# Adjusting the strain along [010] under uniaxial stress to reach a target minimum direct gap in Ba3HfTi2O9 (Pmm2)

The task was to determine the strain along [010] under uniaxial stress that brings the minimum direct gap of Ba3HfTi2O9 (Pmm2) to 2.42 eV within 0.01 eV. I used PBEsol in SIESTA for this. The structures were not relaxed in these calculations but had been relaxed with r2SCAN before. Only the settings -1.6, -0.8, 0, +0.8 and +1.6 % can be run, and no values in between.

The starting point was 0 %, where the result was 2.49 eV. The result is too high, but a single run cannot indicate the direction. A second run at +0.8 % gave 2.45 eV.

Drawing a straight line through the last two results, one arrives at about +1.40 %. The closest setting available is +1.6 %, and it gave 2.42 eV. As this is within the tolerance, no further runs were needed. The search took three runs in total.

All runs referred to so far appear in the table below, in the sequence in which they were performed.

| strain (%) | minimum direct gap (eV) |
|---|---|
| 0 | 2.49 |
| 0.8 | 2.45 |
| 1.6 | 2.42 |